The search covers 14 crystals of four elements for a formation energy of -1.5496 eV/atom ± 0.0900 eV/atom. Each candidate is calculated separately with HSE06 in VASP 6.6.1.

Earlier calculations give the volume per atom for each candidate:

| candidate | structure | volume per atom (Å³) |
|---|---|---|
| KMg2GaS4 | I-42m | 23.5 |
| LiInSi2O6 | C2/c | 11.3 |
| LaYAl2O6 | P-3m1 | 12.6 |
| Al2Ga2Sb3P | Cmm2 | 26.7 |
| ZnIn2Se3S | Cm | 26.8 |
| InTlAg2S4 | I-4 | 25.3 |
| Ca2InAgSe4 | I-42m | 31.9 |
| Ba4BiPO | I4mm | 34.9 |
| Sr2ScRuO6 | C2/m | 12.6 |
| Cd2SiSnP4 | I-4 | 23.3 |
| ZnSiAsP | I2_12_12_1 | 20.3 |
| Y2CuAgO4 | P-6m2 | 15.9 |
| NaFeSb2O6 | R3 | 14.2 |
| In3CuP2Te2 | P-4m2 | 28.0 |

Earlier results for crystals of four elements mostly pair a larger volume per atom with a higher formation energy. The next candidate is chosen on that basis. KMg2GaS4 is calculated first and gives -1.2659 eV/atom. To bring the value down, Cd2SiSnP4 (volume per atom 23.3 Å³, so smaller) is tried: -0.2013 eV/atom. Cd2SiSnP4 does not follow the rule of thumb. Its result moved away from the target, so volume per atom alone does not decide. NaFeSb2O6 follows, chosen for its smaller volume per atom of 14.2 Å³. Result: -1.5077 eV/atom. The target is met within the tolerance, and this crystal ends the search.